For LaZn2 (Imma), which biaxial strain in the (010) plane gives a density of 6.89 g/cm³, within 0.01 g/cm³? I find out by running PET-MAD-S 1.6 calculations in UPET. For this exercise, runs are possible at -1.5, -0.75, 0, +0.75 and +1.5 % only.

My first run, at 0 %, gives 6.78 g/cm³. The current result is too low. I use the fact that stretching a crystal usually lowers its density to choose the side, and run -1.5 %. The result is 6.89 g/cm³. The result lies within the tolerance, so I am done after two runs.